## Which share of Ta replaced by V brings the density of TaB (Cmcm) to a set value

Using PBEsol in VASP, we calculate the density of TaB (Cmcm) at several values of the share of Ta replaced by V until it reaches 5.9 g/cm³, within 0.4 g/cm³. Here the available settings are 0, 25, 50, 75 and 100 %, and results exist for no others.

The search opens with a run at 0 %, which gives 14.3 g/cm³.

We started at one end of the available settings, and the value there is too high. Only the settings on the opposite side can help, so the next run uses 25 % and yields 12.4 g/cm³.

The direction was right, but the step was too small. Going on to 50 % yields 10.5 g/cm³.

Since the last step helped without reaching the target, we continue in the same direction to 75 %. The result is 8.2 g/cm³.

A straight line through the last two runs reaches the target at about 100 %. The nearest available setting is 100 %, which gives 5.8 g/cm³.

Since this lies within the tolerance of the target value, we stop here, having made five runs in total.

The following table gathers the runs from the steps above, kept in the sequence in which they were made.

| share replaced (%) | density (g/cm³) |
|---|---|
| 0 | 14.3 |
| 25 | 12.4 |
| 50 | 10.5 |
| 75 | 8.2 |
| 100 | 5.8 |